**Share of Si replaced by Sn as a control on the effective electron mass of Si2GeN4 (I-42d)**

Which share of Si replaced by Sn gives Si2GeN4 (I-42d) an effective electron mass of 0.31 mₑ, within 0.01 mₑ? We answer this with PBEsol calculations in VASP 6.6.1. Here the calculation accepts only a few settings, namely 25, 50, 75 and 100 %.

We begin at 100 %, which gives 0.10 mₑ. Our first choice is the setting at one end of the range, and the result is too low. Only one side is left to search. We continue with 50 %, which gives 0.24 mₑ.

The last two runs, joined by a straight line, put the target at about 25 %. We take 25 % as the nearest setting and find 0.31 mₑ. That value lies close enough to the target, 0.31 mₑ, and we stop after three runs.